A crystal with a given effective electron mass among crystals that contain lanthanum

Goal: an effective electron mass of 0.89 mₑ ± 0.02 mₑ among 11 crystals that contain lanthanum. Candidates are calculated one by one (PBE, FLEUR MaX-R8.1). Each structure was first relaxed with PBEsol. The table lists the band gap of every candidate, as known from earlier calculations.

| candidate | structure | band gap (eV) |
|---|---|---|
| LaYSc2O6 | P4/mmm | 2.59 |
| CaLaAlO4 | I4mm | 3.11 |
| LaAlPbO4 | I4mm | 2.41 |
| LaLuAl2O6 | Imm2 | 4.46 |
| LaIn2N3 | P-3m1 | 0.39 |
| LaCuO2 | R-3m | 2.46 |
| LaMg2Te3F | P-6m2 | 1.44 |
| La2AlGaO6 | P4/mmm | 3.48 |
| LaLuZr2O7 | Imma | 3.08 |
| SrLaGaO4 | I4mm | 3.35 |
| LaYAl2O6 | R32 | 4.58 |

The choice is guided by earlier results for crystals that contain lanthanum: a larger band gap mostly means a larger effective electron mass.

1. Start with LaCuO2: 0.75 mₑ.
2. Too low. Next is LaLuZr2O7, whose band gap is larger (3.08 eV). Result: 0.67 mₑ.
3. Against the rule of thumb, LaLuZr2O7 lands further from the target. Band gap alone does not decide, and the search goes on. Since the value is too low, LaLuAl2O6 follows, its band gap being larger at 4.46 eV. It yields 0.89 mₑ.

LaLuAl2O6 meets the target with 0.89 mₑ, after three runs.